## Matching a target mean nearest-neighbour distance within crystals of space group I4/mmm

We ask which of 10 crystals of space group I4/mmm has a mean nearest-neighbour distance of 2.899 Å, within 0.020 Å, and calculate the mean nearest-neighbour distance one candidate at a time with r2SCAN in the unnamed plane-wave code.

We start from the mean atomic mass, which the table gives for each candidate.

```
candidate      mean atomic mass (u)
NbAl3                          43.5
TaPd2                         131.3
Ba2SnO4                        65.3
Ba4ZrHfPb2O12                  71.3
NbW8                          173.7
Zr3GeO8                        39.5
Si                             28.1
Ag8Au                         117.8
Ca4P2O                         34.0
Ti2Cd                          69.4
```

The search draws on earlier results for crystals of space group I4/mmm, in which the mean nearest-neighbour distance is mostly larger where the mean atomic mass is higher.

1. For Ca4P2O, the first candidate, we obtain a mean nearest-neighbour distance of 2.525 Å.
2. Too low. The next candidate, Ag8Au, has a higher mean atomic mass (117.8 u) and yields 2.895 Å.

The search therefore ends with this crystal after two runs.